# Selecting from crystals of space group Fm-3m by electronic permittivity

The target is an electronic permittivity of 3.00, within 0.06, among 14 crystals of space group Fm-3m. Each candidate is calculated separately with PBE in Quantum ESPRESSO 7.5. Earlier calculations supply the following values of band gap:

```
candidate   band gap (eV)
Cs2LiLuCl6           5.39
Rb2KScH6             2.95
Cs2SiF6              6.88
Cs2GaAgF6            2.67
Cs2TeBr6             2.16
Cs2NaYCl6            5.10
Cs2SnCl6             2.64
Ba2CaMoO6            2.11
Cs2KScH6             2.85
K2TeCl6              2.55
Cs2PdCl6             1.43
Cs2LiYCl6            4.95
KNaZn2F6             3.65
Rb2CaMgF6            6.77
```

For crystals of space group Fm-3m, earlier results link a larger band gap to lower values of electronic permittivity in most cases, which guides the choice of candidate. The search starts with Cs2KScH6: 3.21. The value is too high, so KNaZn2F6 is tried next for its larger band gap of 3.65 eV. It gives 2.31. Through the last two results, a straight line meets the target near a band gap of 3.04 eV. Rb2KScH6, with 2.95 eV, is closest of those left and gives 3.00. Being close enough to 3.00, this crystal ends the search.